This section finds the pressure that gives NbSe2F (Amm2) a lattice parameter c of 9.898 Å. The tolerance is 0.040 Å. PBE calculations in CP2K are used. Only the settings 0, 2, 4, 6 and 8 GPa can be used.

At 8 GPa, the first run gives 9.771 Å.

The current result is too low. It is known that pressure usually shortens the lattice parameters. This points to 4 GPa, which gives 10.074 Å.

A linear estimate from the last two runs puts the target near 6.3 GPa. We run at 6 GPa, the closest setting, and get 9.892 Å.

The result meets the target of 9.898 Å within the tolerance. The search ends after three runs.

Runs, in the order they were made:

| pressure (GPa) | c (Å) |
|---|---|
| 8 | 9.771 |
| 4 | 10.074 |
| 6 | 9.892 |